## Which of the crystals that contain aluminium has the wanted band gap

Among 14 crystals that contain aluminium, we look for one with a band gap of 5.5 eV, to within 0.2 eV. Each candidate is calculated in turn with G0W0@PBEsol, using VASP. For the structures themselves we relied on a previous relaxation with r2SCAN.

For every candidate we already have the mean atomic mass, and the table gives it.

| candidate | structure | mean atomic mass (u) |
|---|---|---|
| AlGa2Sb3 | I-4m2 | 89 |
| AlGa3O6 | R3 | 33 |
| AlInBAs3 | Cm | 63 |
| AlIn3N4 | Pm | 53 |
| AlGa2P3 | Cc | 43 |
| ZrAl2PbO6 | P4/mmm | 45 |
| AlGaIn2P4 | Pm | 56 |
| AlPd | CsCl type | 67 |
| AlRu | CsCl type | 64 |
| AlInP2 | P3m1 | 51 |
| AlGa2In3P6 | Pm | 58 |
| ScAl2BiO6 | P4/mmm | 40 |
| Al3SbAs2 | Cm | 59 |
| ScAlIn2N4 | Cm | 45 |

Among crystals that contain aluminium, a higher mean atomic mass has mostly gone with a smaller band gap in earlier results. We use this to decide which candidate to try. The search begins with AlRu, whose band gap turns out to be 0.0 eV. The result falls short of the target. Next comes AlGa3O6, with a lower mean atomic mass of 33 u, and it gives 5.4 eV. This is the crystal we were looking for, and the search ends here.